I search for the pressure at which the volume per atom of YB2 (P6/mmm) comes to 11.588 Å³, accepting a deviation of 0.040 Å³. Each run is a PBEsol calculation in VASP 6.6.1. For the calculations, I am limited to 0, 4, 8 and 12 GPa.

I start at 12 GPa, which gives 11.111 Å³. The result is too low. I know that pressure lowers the volume per atom, so the next setting is 4 GPa. It gives 11.561 Å³. With this I have met the target of 11.588 Å³ after two runs.